We want the pressure at which Sn2TeS3 (C2) has a minimum direct gap of 2.608 eV, to within 0.030 eV, and we find it with GLLB-SC calculations in GPAW 26.7.0. For the geometry, an earlier relaxation with r2SCAN was used. The possible settings are 0, 0.5, 1 and 1.5 GPa. Runs at other values are not an option.

The search opens at 1 GPa, with a result of 2.423 eV. That lies below the target. To see which way to go, a second run is made at 1.5 GPa, and it gives 2.285 eV. The linear estimate from the last two runs is about 0.33 GPa. The nearest setting to that is 0.5 GPa, and the run there gives 2.624 eV. That is within the tolerance, so the search ends here after three runs.